The biaxial strain in the (001) plane that gives Co3NiSi8 (Cmmm) a chosen volume per atom

At which biaxial strain in the (001) plane does the volume per atom of Co3NiSi8 (Cmmm) come to 12.43 Å³, within 0.02 Å³? Calculations with PBEsol in VASP 6.6.1 answer this. Runs are possible at -1.6, -0.8, 0, +0.8 and +1.6 % only.

A first run at 0 % returns 12.56 Å³.

The value so far is too high. Since stretching a crystal usually gives it more volume, the search moves to -0.8 %, which gives 12.44 Å³.

With this result inside the tolerance, the search concludes after two runs.